# Determination of the pressure that yields a prescribed band gap in KHf2AsO6 (Amm2)

Calculations with PBE0@PBE in GPAW are used to find the pressure for which KHf2AsO6 (Amm2) attains a band gap of 5.821 eV, to within 0.005 eV. The geometries used here had been obtained beforehand by relaxation with r2SCAN. The settings considered here are restricted to 0, 3, 6 and 9 GPa.

An initial run is made at 0 GPa and results in 5.781 eV. The first calculation used the setting at one end of the range and gave a value below the target. The search was accordingly restricted to the remaining side, where 6 GPa yielded 5.852 eV. From a straight line through the two most recent results, the target is expected at about 3.4 GPa. The run is made at 3 GPa, the nearest available setting, and gives 5.819 eV. The required setting is 3 GPa, for which 5.819 eV is found.

The calculations are summarised below in the order of their execution.

```
pressure (GPa),band gap (eV)
0,5.781
6,5.852
3,5.819
```